Locating a prescribed lattice parameter b among crystals of space group Pm that contain germanium

Target: a lattice parameter b of 4.57 Å within 0.04 Å. Candidates: 11 crystals of space group Pm that contain germanium. Calculations: PBE+D3(BJ), CP2K, one at a time.

Candidates and their known mean atomic mass:

| candidate | mean atomic mass (u) |
|---|---|
| Si2Ge3SnN8 | 36.06 |
| Mg2GeSnO4 | 37.99 |
| SiGe5Sn2 | 78.58 |
| Si4GeSnC2 | 40.96 |
| SiGe5SnC5 | 47.50 |
| CuAg5Ge2 | 93.52 |
| Ge5Sn2C5 | 55.05 |
| GeSn5N8 | 55.59 |
| Si5GeSnC5 | 32.65 |
| Si3Ge2SnN8 | 32.88 |
| Si2Ge5C5 | 39.95 |

For crystals of space group Pm that contain germanium, earlier results indicate that mean atomic mass and lattice parameter b mostly rise together: a higher mean atomic mass usually means a larger lattice parameter b. The next candidate is picked on this basis.

Run 1, Mg2GeSnO4: 3.43 Å.

Too low, so a crystal with a higher mean atomic mass is next: SiGe5Sn2, with mean atomic mass 78.58 u. It gives 4.16 Å.

Since the last result is too low, the next candidate has a higher mean atomic mass: CuAg5Ge2, at 93.52 u, giving 4.58 Å.

The result matches the target 4.57 Å, so this is the crystal looked for. The search stops after three runs.